## Locating the pressure at which V2ZnO6 (C2) attains a required band gap

We sought the pressure at which the band gap of V2ZnO6 (C2) reaches 1.89 eV, within 0.02 eV, using PBEsol calculations in the unnamed code. Runs are available at 0, 5, 10, 15 and 20 GPa and at no other settings.

The initial setting of 0 GPa results in 2.55 eV.
Since the first run was made at an extreme setting and the value obtained was too high, the remaining settings all lie on one side. Of these, 10 GPa is the next, and it gives 1.98 eV.
As the value moved towards the target without reaching it, we went on to 20 GPa, where the result is 1.88 eV.
This lies within the tolerance, and the search ends here.

The table below lists all the calculations described above in the order in which they were carried out.

| pressure (GPa) | band gap (eV) |
|---|---|
| 0 | 2.55 |
| 10 | 1.98 |
| 20 | 1.88 |